**A target elastic constant C12 among crystals with the cubic perovskite structure**

Here we have 10 crystals with the cubic perovskite structure, and we want the one whose elastic constant C12 is 89.80 GPa, give or take 1.00 GPa. The elastic constant C12 of each candidate gets calculated with optB88-vdW in CP2K, one after the other. From earlier calculations we already know the volume per atom of each candidate:

```
candidate,volume per atom (Å³)
CaSnO3,13.49
CaTiO3,11.65
HfPbO3,14.15
SrTiO3,12.18
SrSnO3,13.99
BaSnO3,14.88
BaTiO3,13.09
PbZrO3,14.68
SnPbO3,14.25
MgSnO3,13.12
```

Earlier results for crystals with the cubic perovskite structure show that those with a larger volume per atom mostly have a lower elastic constant C12, so we use that to choose.

The search opens with HfPbO3, with an elastic constant C12 of 95.09 GPa. The value is too high. A crystal with a larger volume per atom is taken next, PbZrO3 (14.68 Å³), and gives 90.01 GPa. Here we have it: this crystal is the one we wanted.